For OsP2 (Pnnm), the strain along [100] under uniaxial stress giving a uniaxial stress of -3.2 GPa (within 0.7 GPa) is determined by a series of PBEsol runs in CP2K 2026.2. No settings other than -2, -1, +1 and +2 % were considered in the runs.

A first run at +1 % gives 3.5 GPa.

The result is too high, and more stretching needs more tensile stress. The next setting is therefore -2 %, for which -7.2 GPa is obtained.

A linear estimate from the last two runs places the target at about -0.9 %, so the nearest available setting, -1 %, is used. It gives -3.6 GPa.

This is within the tolerance, and the search is ended.